# Films that contain oxygen screened by electron affinity

Task: among 11 films that contain oxygen, find one with an electron affinity of 5.8 eV, within 0.1 eV. The electron affinity is calculated one candidate at a time with WC in GPAW. The crystal structures were relaxed beforehand with PBE. Known from earlier calculations, the band gap values of the candidates are as follows.

```
candidate,crystal structure,film,band gap (eV)
CaSO4(110),F-43m,9.1 Å,4.197
SiO2(10-10),R32,9.3 Å,4.361
Tl6TeO6(0001),R-3,11.2 Å,1.699
PbSb2O6(11-20),P-31m,10.8 Å,2.180
SnSiO4(100),–,"9 Å, O at the surface",1.661
Ta2O5(010),Cmmm,6.6 Å,1.843
MgTi2O5(001),Cmcm,5.1 Å,2.591
LiAlO2(001),P4_12_12,7.9 Å,3.733
Rh2O3(0001),R-3c,7.0 Å,0.277
GeO2(010),Pbcn,13.5 Å,1.120
MgZnO2(11-20),R3m,9.8 Å,1.799
```

In earlier results on films that contain oxygen, band gaps and electron affinities mostly move in opposite directions: a larger band gap, a smaller electron affinity. That guides the choice.

1. PbSb2O6(11-20) comes first, with an electron affinity of 4.8 eV.
2. Too low. A crystal with a smaller band gap comes next: GeO2(010), at 1.120 eV. It gives 6.5 eV.
3. Linear estimate from the last two results: a band gap near 1.556 eV. Of the remaining candidates, SnSiO4(100), at 1.661 eV, comes nearest. Result: 5.6 eV.

The search ends without a match. Judging by the results so far and the rule behind the search, the wanted crystal should have a band gap between 1.120 eV and 1.661 eV. None of the untried candidates falls in that range. The closest result was that of SnSiO4(100), at 5.6 eV.